This section seeks the thickness of a film with (11-20) faces that brings the mean nearest-neighbour distance of TiTaC (P3m1) to 2.086 Å within 0.001 Å, using a series of PBEsol calculations in the unnamed plane-wave code. The set of settings at which calculations were possible is limited to 6.1, 7.6, 9.2 and 10.7 Å.

The first calculation, at 9.2 Å, gives 2.079 Å.

As the value is too low and the direction of change is not yet known, a further calculation is performed at 6.1 Å. It gives 2.062 Å.

The previous step went in the wrong direction. The next run is therefore placed on the opposite side, at 10.7 Å, and yields 2.086 Å.

Since this agrees with the target of 2.086 Å to within the tolerance, the search concludes after three runs.